Target: a minimum direct gap of 3.630 eV for LaYO3 (P-3m1), within 0.007 eV. Setting varied: shear strain between [11-20] and [1-100]. Method: PBE in VASP. Values are available at 0, +1.12, +2.25 and +3.38 %. Other settings have no entries.

Run 1 is at 0 %. The result is 3.706 eV. The first run used a setting at one end of the range. Its result was too high. Only settings on one side are left. The next run uses +1.12 % and gives 3.676 eV. This is closer, but not close enough. We go further, to +3.38 %. The result is 3.608 eV. By a straight line through the last two points, the target lies at about +2.6 %. Nearest setting: +2.25 %. Result: 3.643 eV. The search ends without a match. The target, 3.630 eV, falls between the results for +2.25 % and +3.38 %. These are neighbouring settings, but neither is close enough. +2.25 % comes closest, at 3.643 eV. Linear interpolation puts the target near +2.7 %.

The following table gives every run in order.

```
strain (%)  minimum direct gap (eV)
0                             3.706
1.12                          3.676
3.38                          3.608
2.25                          3.643
```